### Searching crystals of space group Pmm2 for a given transverse speed of sound

The question is which of 14 crystals of space group Pmm2 has a transverse speed of sound of 2.42 km/s, within 0.07 km/s. To answer it, the transverse speed of sound is calculated with PET-OMat-S in UPET, one candidate after the other. For each candidate, the volume per atom is already available from earlier calculations.

| candidate | volume per atom (Å³) |
|---|---|
| Co6CuPd | 11.60 |
| MnFeNi5Pt | 11.86 |
| In4SbP2N | 25.34 |
| Ga4SbAs3 | 25.30 |
| Ni3Pd2PtRu2 | 13.35 |
| VRe3P4 | 13.95 |
| In3Cu4Sn | 18.25 |
| TiNi3Ir3W | 13.39 |
| AlGa2InSb4 | 31.63 |
| Cd2Hg2Te2SeS | 32.40 |
| Mg2Cd2Te3Se | 33.53 |
| MnFeCoNi | 10.71 |
| Mn2FeCo | 10.40 |
| ZrNbSiGe | 17.74 |

For crystals of space group Pmm2, earlier results suggest that the volume per atom and the transverse speed of sound tend to move in opposite directions. Candidates with a larger volume per atom are therefore expected to have a lower transverse speed of sound.

We start with In3Cu4Sn, which gives 1.82 km/s. To bring the value up, the search moves to a smaller volume per atom. With 10.40 Å³, Mn2FeCo is chosen, and it gives 3.82 km/s. A linear estimate based on the last two results points to a volume per atom of about 15.89 Å³, and ZrNbSiGe, the nearest remaining candidate at 17.74 Å³, yields 2.45 km/s. That matches the target of 2.42 km/s, so this is the crystal that was sought.